## Finding a crystal with a chosen volume per atom among crystals of four elements

The aim is to find which of 14 crystals of four elements has a volume per atom of 27.125 Å³, to within 0.600 Å³. The volume per atom is calculated with PBE in VASP 6.6.1, one candidate at a time. The mean atomic mass of each candidate is already known and is listed below.

| candidate | structure | mean atomic mass (u) |
|---|---|---|
| MgZnCd2Se4 | Pm | 78.8 |
| Tm7InNi4Ge12 | P4/m | 100.2 |
| SmTiSO2 | P4/mmm | 52.5 |
| ScAgPBr | R3m | 65.9 |
| RbLiNb2O6 | R32 | 37.4 |
| K2Cd2SbP | P3m1 | 76.0 |
| Co3Si2SeS | R3m | 49.1 |
| NaLaSn2O6 | C2/m | 49.5 |
| Dy6Y4Zn3Fe | P6_3/mmc | 113.0 |
| Rb2CdSe2O6 | R-3m | 48.8 |
| MgAg2SiS4 | Pmn2_1 | 49.5 |
| Nb5MoB3C3 | P3m1 | 52.4 |
| La5Mn4Al15Au | I4mm | 60.6 |
| GaInCdSe4 | I-4 | 87.5 |

In earlier results for crystals of four elements, a larger volume per atom was mostly found where the mean atomic mass was higher. This relation, limited to crystals of four elements, is used to select candidates. The search starts with MgAg2SiS4, which gives 22.052 Å³. This is too low, so the next candidate has a higher mean atomic mass: ScAgPBr, with 65.9 u. It gives 24.291 Å³. A linear estimate based on the last two results puts the required mean atomic mass at about 86.7 u. The nearest candidate left is GaInCdSe4, with 87.5 u, and the calculation gives 28.387 Å³. A straight line through the last two results puts the target at a mean atomic mass of about 80.8 u. Of the candidates left, MgZnCd2Se4 comes closest (78.8 u), and it gives 27.499 Å³. The search therefore ends here, after four runs, with this crystal as the answer.